Among 11 crystals of space group Pnma, we look for a formation energy of -1.164 eV/atom. Anything within 0.050 eV/atom will do. The formation energy comes from AM05 calculations in SIESTA, done for one candidate after another. Below is the known mean atomic mass of each candidate.

```
candidate,mean atomic mass (u)
HfMoSi,100.8
HfPdSi,104.3
PtSi,111.6
TiTaSi,85.6
CuAgS,67.8
HfPtSi,133.9
AgAuS,112.3
CsPbBr3,116.0
PdSi,67.3
HfTaSi,129.2
ZrTaSi,100.1
```

Here a rule from crystals of space group Pnma helps. As the mean atomic mass goes up, the formation energy mostly goes down in these crystals. We choose accordingly. Candidate one is HfTaSi, with a result of -0.773 eV/atom. Too high, so the next pick has a higher mean atomic mass. That is HfPtSi, at 133.9 u, and it comes out at -1.194 eV/atom. That is our crystal. In total we made two runs.